# Candidates from crystals of space group P6/mmm for a required maximum zone-centre phonon frequency without LO shift

Which of 12 crystals of space group P6/mmm has a maximum zone-centre phonon frequency without LO shift of 696.94 cm⁻¹, within 30.00 cm⁻¹? The maximum zone-centre phonon frequency without LO shift is calculated with LDA in GPAW, one candidate at a time. From previous calculations, the volume per atom of each candidate is as follows.

```json
[
  {"candidate": "ScB2", "volume per atom (Å³)": 9.56},
  {"candidate": "AlB2", "volume per atom (Å³)": 8.24},
  {"candidate": "MgB2", "volume per atom (Å³)": 9.19},
  {"candidate": "LaHg2", "volume per atom (Å³)": 24.50},
  {"candidate": "InAg", "volume per atom (Å³)": 21.29},
  {"candidate": "YGa2", "volume per atom (Å³)": 19.65},
  {"candidate": "YCu5", "volume per atom (Å³)": 13.82},
  {"candidate": "InAu", "volume per atom (Å³)": 21.82},
  {"candidate": "LuB2", "volume per atom (Å³)": 10.59},
  {"candidate": "InNi", "volume per atom (Å³)": 16.12},
  {"candidate": "HfB2", "volume per atom (Å³)": 9.53},
  {"candidate": "YSi2", "volume per atom (Å³)": 18.15}
]
```

In earlier results for crystals of space group P6/mmm, a lower maximum zone-centre phonon frequency without LO shift was mostly found together with a larger volume per atom. This steers the choice.

Started with AlB2. Its maximum zone-centre phonon frequency without LO shift comes out at 1006.70 cm⁻¹. Going to a larger volume per atom because the value is too high: YCu5, volume per atom 13.82 Å³, result 295.20 cm⁻¹. The last two results, joined by a straight line, meet the target at a volume per atom of about 10.67 Å³. Of the remaining crystals, LuB2 (10.59 Å³) is closest. It gives 721.75 cm⁻¹. This crystal meets the target of 696.94 cm⁻¹. Search ended after three runs.